Which biaxial strain in the (100) plane brings In2O3 (Pbcn) to the target minimum direct gap?

This part looks for the biaxial strain in the (100) plane that gives In2O3 (Pbcn) a minimum direct gap of 0.81 eV, within 0.01 eV. All runs use PBE in VASP. We can only run the calculation at -1.5, -1, -0.5 and 0 %.

To begin with, we calculate at 0 % and get 0.77 eV.

A first run at the outermost setting gave a value that was too low. The only way to go from there is toward the other end, so we tried -0.5 % next and got 0.82 eV.

This is close enough to the target of 0.81 eV, and the search ends after two runs.

If we interpolate between the runs, the value of exactly 0.81 eV lies at about -0.400 %.